To find the biaxial strain in the (001) plane that brings the in-plane stress of Zr2VRu3Si3 (Amm2) to −8.38 GPa within 0.70 GPa, a series of MACE-MPA-0 calculations was run in MACE 0.3.16. Calculations are, however, available only at -2.4, -1.2, +1.2 and +2.4 %, so the answer must be drawn from these settings alone.

The calculation at +1.2 % returns 3.50 GPa. It is known that more stretching needs more tensile stress. As the result obtained so far is too high, the search moves accordingly to −2.4 %, where the value is −8.23 GPa. The target of −8.38 GPa is thereby met to within the tolerance, and the search stops here.